**Adjusting share of Ge replaced by Pb to reach a set lattice parameter c in ScTaGe4 (F222)**

The question was which share of Ge replaced by Pb gave ScTaGe4 (F222) a lattice parameter c of 9.96 Å, within 0.06 Å. It was answered with calculations using PBE in VASP. The workflow allowed runs at 0, 25, 50, 75 and 100 % and at no other settings.

The search began at 75 %, which gave 9.80 Å. As the value fell short of the target and one run could not show the direction, a second run was made at 25 %. It returned 9.34 Å. A linear estimate from the last two runs put the target at about 92 %, so the next run was made at the nearest available setting, 100 %. It gave 10.09 Å. Between the neighbouring settings 75 % and 100 % the result crossed the target of 9.96 Å, but neither setting gave a value within the tolerance, so no setting was found. The closest was 100 % at 10.09 Å. On a straight line between the two results, the target was reached at about 89 %.